A search through crystals that contain gold for a wanted net spin moment per atom

In this section I try to find which of 12 crystals that contain gold has a net spin moment per atom of 0.719 μB to within 0.060 μB, calculating the net spin moment per atom of one candidate after another with SCAN in VASP. All calculations were done on structures that had previously been relaxed with PBEsol.

The table below gives the density of states near the Fermi level for each candidate, taken from earlier calculations.

| candidate | DOS within 0.2 eV of the Fermi level (states/eV per atom) |
|---|---|
| MnAu2SnS4 (I-42m) | 0.118 |
| Pr2AuO4 (I4/mmm) | 0.173 |
| InCo3Au3Sn (Pmm2) | 0.426 |
| Fe2Ni2AuPt3 (Pmm2) | 0.636 |
| FeAu (R-3m) | 0.778 |
| Co2AuSn (P4/mmm) | 0.648 |
| Eu2AuGe (Heusler) | 2.385 |
| Fe3CoAu2 (P3m1) | 0.893 |
| V2AuBiO6 (Pmm2) | 0.326 |
| MnAuP (P-62m) | 0.582 |
| InNi3Au3Sn (Pmm2) | 0.570 |
| Al5Co4Au (Cm) | 0.442 |

Previous results for crystals that contain gold reveal a tendency for a higher density of states near the Fermi level to accompany a larger net spin moment per atom, and the candidates were chosen with this in mind.

The search begins with FeAu, for which the calculation gives 1.540 μB. Since the result is too high, I chose a crystal with a lower density of states near the Fermi level next, namely V2AuBiO6 (0.326 states/eV per atom), and it gives 0.165 μB. From a linear estimate based on the last two results, the target lies at a density of states near the Fermi level of about 0.508 states/eV per atom. I therefore chose InNi3Au3Sn, the nearest remaining candidate with 0.570 states/eV per atom, which gives 0.172 μB. This is too low, so the next candidate should have a higher density of states near the Fermi level: Co2AuSn, with a density of states near the Fermi level of 0.648 states/eV per atom, which gives 0.705 μB. As this falls within the allowed deviation from 0.719 μB, this crystal is the one that was sought, and the search stopped here.